Calculations with optB88-vdW in CP2K 2026.2 determine at which pressure the lattice parameter b of ZrHf3O8 (Cmmm) reaches 9.9464 Å within 0.0090 Å. Calculations are available only at 0, 5, 10 and 15 GPa.

Starting at 0 GPa, the result is 10.1156 Å. Because pressure usually shortens the lattice parameters, a value that is too high calls for 10 GPa. This gives 9.9948 Å. A linear estimate from the last two runs puts the target at about 14.0 GPa. The nearest setting available is 15 GPa, which gives 9.9410 Å. The target of 9.9464 Å is thus met within tolerance, after three runs.